The question here is at which biaxial strain in the (001) plane the band gap of ZrO2 (I4_1/amd) reaches 4.143 eV, within 0.030 eV. I answered it with PBE calculations in FLEUR. I took the structures from an earlier relaxation with PBEsol. I could run the calculations only at the following settings: -1.5, 0, +1.5 and +3 %.

My first calculation was made at +1.5 % and gave 3.780 eV. The value was too low. Since one run alone does not indicate the direction, a second run followed at +3 %, giving 3.600 eV. A straight line through the last two runs reaches the target at about −1.5 %. The nearest available setting is −1.5 %, and it gave 4.159 eV. The result meets the target of 4.143 eV within the tolerance, which ended the search after three runs.